**Screening crystals that contain scandium for a target minimum direct gap**

Among 9 crystals that contain scandium, a crystal with a minimum direct gap of 1.7 eV, within 0.1 eV, is sought. The candidates are calculated individually with AM05 in VASP.

Previous calculations give the following mean nearest-neighbour distances for the candidates.

```json
[
  {"candidate": "ScInN2 (R-3m)", "mean nearest-neighbour distance (Å)": 2.27},
  {"candidate": "SrSc2TiO6 (R32)", "mean nearest-neighbour distance (Å)": 1.96},
  {"candidate": "ScAl3N4 (P-43m)", "mean nearest-neighbour distance (Å)": 1.93},
  {"candidate": "ScAlCu2O4 (P-3m1)", "mean nearest-neighbour distance (Å)": 1.88},
  {"candidate": "ScPb2SbO6 (Fm-3m)", "mean nearest-neighbour distance (Å)": 2.16},
  {"candidate": "ScAuSi (half-Heusler)", "mean nearest-neighbour distance (Å)": 2.65},
  {"candidate": "Sc3AlN4 (Pmmm)", "mean nearest-neighbour distance (Å)": 2.16},
  {"candidate": "ScTaGe2O6 (Fm-3m)", "mean nearest-neighbour distance (Å)": 2.14},
  {"candidate": "Sc4GaN5 (R-3m)", "mean nearest-neighbour distance (Å)": 2.21}
]
```

Earlier results for crystals that contain scandium show that those with a larger mean nearest-neighbour distance mostly have a smaller minimum direct gap. This relation guides the choice of the next candidate.

1. The first candidate is Sc3AlN4, with a minimum direct gap of 0.2 eV.
2. The value lies below the target. Moving to a smaller mean nearest-neighbour distance, the next choice is ScAlCu2O4 (mean nearest-neighbour distance: 1.88 Å), with the result 2.2 eV.
3. Drawing a straight line through the last two points gives a mean nearest-neighbour distance of approximately 1.95 Å. Among the candidates not yet calculated, SrSc2TiO6 (1.96 Å) is nearest, and it gives 2.4 eV.
4. For SrSc2TiO6, the result departs from the target despite the trend, which indicates that factors other than mean nearest-neighbour distance play a part. The search goes on. Being too high, the last result points to a larger mean nearest-neighbour distance. ScTaGe2O6, with 2.14 Å, is calculated next and gives 1.7 eV.

This candidate satisfies the target within the tolerance, which completes the search after four runs.